We now use UPET and PET-OMat-S to find out at what share of Pd replaced by Pt the density of Pd (fcc) comes to 11.19 g/cm³, allowing a tolerance of 0.50 g/cm³. Only the following settings are available for the runs: 0, 25, 50, 75 and 100 %.

We begin at 25 %, which gives 13.93 g/cm³. Too high, then. One run alone does not show the direction, so we also run at 0 %, which gives 11.53 g/cm³. That falls within the tolerance, and the search is complete.